Selection among films with (001) faces by net spin moment per atom

Which of 12 films with (001) faces has a net spin moment per atom of 1.85 μB, within 0.07 μB? The net spin moment per atom is calculated with revPBE in SIESTA, one candidate at a time. Structural relaxation preceded the calculations and was done with PBE. For each candidate, the table lists the density of states near the Fermi level obtained in earlier calculations.

\begin{tabular}{lrrr}
\hline
candidate & crystal structure & film & DOS within 0.2 eV of the Fermi level (states/eV per atom) \\
\hline
HfCo2Ni2As2(001) & – & 8 Å, Co at the surface & 1.05 \\
Mn2AlSb(001) & P2\_1 & 4.9 Å & 0.63 \\
Fe4Ni(001) & I4/mmm & 7.1 Å & 1.30 \\
MnB(001) & – & 8 Å, Mn at the surface & 0.68 \\
TiVSi4(001) & P2/c & 6.1 Å & 0.61 \\
HfFe2Ni2As2(001) & – & 8 Å, Fe at the surface & 0.94 \\
TaVWSi6(001) & – & 13 Å, V at the surface & 0.55 \\
VO2(001) & C2/m & 6.2 Å & 0.33 \\
Co(001) & fcc & 3.5 Å & 1.15 \\
Mn3CoB4(001) & – & 8 Å, Co at the surface & 0.61 \\
Mn3CrB4(001) & – & 8 Å, Cr at the surface & 0.67 \\
Mn3FeB4(001) & – & 8 Å, Fe at the surface & 0.62 \\
\hline
\end{tabular}

Among films with (001) faces, earlier results show a common trend: the higher the density of states near the Fermi level, the larger the net spin moment per atom, in most cases. This trend directs the search. The search begins with VO2(001), and the result is 0.33 μB. Since the value falls short of the target, we turn to a crystal with a higher density of states near the Fermi level, HfCo2Ni2As2(001) (1.05 states/eV per atom). Its result is 0.42 μB. The last value is too low. Choosing a higher density of states near the Fermi level leads to Fe4Ni(001), with a density of states near the Fermi level of 1.30 states/eV per atom, which gives 2.40 μB. From a linear estimate, the target corresponds to a density of states near the Fermi level of roughly 1.23 states/eV per atom. We therefore calculate Co(001), whose density of states near the Fermi level of 1.15 states/eV per atom is nearest to this, and obtain 1.81 μB. This matches the target of 1.85 μB within the tolerance. The crystal sought has been found.